Aim: among 8 films that contain zirconium, find one with an ionisation energy of 3.4 eV (tolerance 0.1 eV). Each candidate is calculated in turn with PBEsol, using SIESTA. All crystal structures had first been relaxed with PBE. Previously calculated band gap per candidate:

```json
[
  {"candidate": "ZrTiO4(010)", "crystal structure": "P2_12_12", "film": "10.3 Å", "band gap (eV)": 2.9},
  {"candidate": "ZrTiS4(010)", "crystal structure": "P2_1/m", "film": "7.5 Å", "band gap (eV)": 1.0},
  {"candidate": "ZrO2(100)", "crystal structure": "Pca2_1", "film": "10.6 Å", "band gap (eV)": 3.6},
  {"candidate": "MgZrO3(11-20)", "crystal structure": "R3c", "film": "10.7 Å", "band gap (eV)": 3.8},
  {"candidate": "ZrSiC2(11-20)", "crystal structure": "R3m", "film": "8.3 Å", "band gap (eV)": 0.7},
  {"candidate": "Sr2ZrTiO6(100)", "crystal structure": "I4/m", "film": "5.7 Å", "band gap (eV)": 3.5},
  {"candidate": "ZrGeO4(100)", "crystal structure": "I-4m2", "film": "5.8 Å", "band gap (eV)": 2.4},
  {"candidate": "MgZrN2(11-20)", "crystal structure": "R-3m", "film": "6.4 Å", "band gap (eV)": 1.7}
]
```

In earlier results for films that contain zirconium, a higher ionisation energy was mostly found together with a larger band gap. This steers the choice.

The first crystal calculated is ZrTiO4(010), giving 6.6 eV.

The value is too high, so the next pick has a smaller band gap. ZrSiC2(11-20), with 0.7 eV, gives 3.4 eV.

This is the crystal sought (target 3.4 eV). Search stopped after two runs.